The task is to locate the biaxial strain in the (010) plane at which Ga3In2AsP4 (Imm2) reaches a minimum direct gap of 0.73 eV, with a tolerance of 0.01 eV. Calculations were done with PBE in VASP. Only the following settings can be checked: -1.6, -0.8, 0, +0.8 and +1.6 %.

Run 1 was made at 0 % and gave 0.64 eV. Too low. With only one point the direction is unclear, so +1.6 % was tried next, giving 0.37 eV. The next setting comes from a straight line through the last two runs, which hits the target at roughly -0.53 %. Nearest available is -0.8 %, with 0.71 eV. Not far enough yet. At -1.6 %, one step further, the result is 0.73 eV. Since this is within tolerance, the search ends after four runs.

Run log, in chronological order:

```
strain (%)  minimum direct gap (eV)
0                              0.64
1.6                            0.37
-0.8                           0.71
-1.6                           0.73
```